A target volume per atom among crystals of space group I4/mmm

Calculations with PBEsol in the unnamed code are run on one candidate at a time to find which of 11 crystals of space group I4/mmm has a volume per atom of 11.92 Å³, within 0.50 Å³.

Listed below is the mean atomic mass of each candidate, known beforehand.

| candidate | mean atomic mass (u) |
|---|---|
| Al2Ru | 51.68 |
| AlCr2 | 43.66 |
| Zn | 65.38 |
| Sr4P2O | 61.20 |
| Nb | 92.91 |
| HfH2 | 60.17 |
| ScCu2 | 57.35 |
| Ta2O5 | 63.13 |
| BaO2 | 56.44 |
| Sb | 121.76 |
| CdF2 | 50.14 |

The choice is guided by earlier results for crystals of space group I4/mmm: where the mean atomic mass is higher, the volume per atom is mostly larger too.

The first candidate is Ta2O5, with a volume per atom of 18.80 Å³.

As the value is above the target, CdF2 is chosen next for its lower mean atomic mass of 50.14 u. It yields 13.01 Å³.

Too high, so the search moves to a lower mean atomic mass and takes AlCr2, with 43.66 u. The result is 12.21 Å³.

Close enough to 11.92 Å³, so this crystal is the one looked for.